Here I looked for the biaxial strain in the (001) plane that gives In6As4PN (Pmm2) a mean nearest-neighbour distance of 2.4860 Å, allowing a deviation of 0.0020 Å. All runs used PET-OMat-S in UPET. Since the calculations can only be done at -2.4, -1.2, 0, +1.2 and +2.4 %, the question really comes down to which of these settings gets closest.

I started at -2.4 %, which gives 2.4697 Å. The current result is too low, and stretching a crystal usually moves its atoms apart. Putting those two together, the next setting to try was 0 %. It gave 2.4859 Å. This result is within the tolerance, which ends the search.